### Finding a target work function among films with (0001) faces that contain iridium

We search among 13 films with (0001) faces that contain iridium for one with a work function of 5.53 eV. A difference of 0.03 eV is allowed. Each candidate is calculated in turn with PBE in VASP. For each candidate, earlier calculations provide the mean nearest-neighbour distance. The following table collects them.

```
candidate        crystal structure                     film  mean nearest-neighbour distance (Å)
Co3Ir(0001)               P6_3/mmc                    4.1 Å                                 2.46
NiIrRu(0001)                     –  13 Å, Ru at the surface                                 2.56
NiPdIr(0001)                     –  13 Å, Pd at the surface                                 2.59
NiIr2(0001)              CdI2 type                   12.8 Å                                 2.58
PtRhIr(0001)                     –  14 Å, Ir at the surface                                 2.69
Co5Ir2(0001)                     –  14 Å, Ir at the surface                                 2.48
Mg3Mn3Ir2(0001)                  –   8 Å, Mg at the surface                                 2.46
Mn3Al3Ir2(0001)                  –   8 Å, Al at the surface                                 2.48
NiRhIr(0001)                     –  13 Å, Rh at the surface                                 2.57
Ir2Ru(0001)              CdI2 type                   20.1 Å                                 2.68
Co2Ir(0001)                      –  12 Å, Ir at the surface                                 2.47
Mn3Ir(0001)                      –   8 Å, Mn at the surface                                 2.38
ZnIr2Si2(0001)               P-3m1                   11.0 Å                                 2.43
```

Earlier results for films with (0001) faces that contain iridium show a pattern. Those with a larger mean nearest-neighbour distance mostly have a larger work function. We use this to choose the next candidate.

The search begins with Co3Ir(0001), which gives 5.10 eV. The result is too low. A crystal with a larger mean nearest-neighbour distance should help. We choose NiIrRu(0001), at 2.56 Å, and get 5.27 eV. The value is below the target. Next comes NiPdIr(0001), whose mean nearest-neighbour distance is larger at 2.59 Å. The result is 5.11 eV. This goes against our guide. The result for NiPdIr(0001) is further from the target. Clearly the mean nearest-neighbour distance does not decide everything. The search goes on. Being below the target, this result points to a larger mean nearest-neighbour distance. PtRhIr(0001), with 2.69 Å, was therefore calculated next and gives 5.51 eV. With this crystal the search is complete.